### Pressure and the minimum direct gap of AlBN2 (P-6m2)

The aim was to find the pressure that brings the minimum direct gap of AlBN2 (P-6m2) to 3.497 eV, within 0.030 eV. I calculated it with HSE06@PBE in GPAW 26.7.0. I had relaxed the crystal structures with PBE+D3(BJ) before these calculations. My runs can be set up at 0, 2, 4 and 8 GPa and nowhere else.

A first calculation at 0 GPa gives 3.818 eV.

At the extreme setting used first, the result was too high. I therefore turned to the remaining side and ran 2 GPa, which gives 3.623 eV.

Drawing a straight line through the last two points puts the target at about 3.3 GPa. At 4 GPa, the closest available setting, the result is 3.480 eV.

This is within the tolerance, so I ended the search here.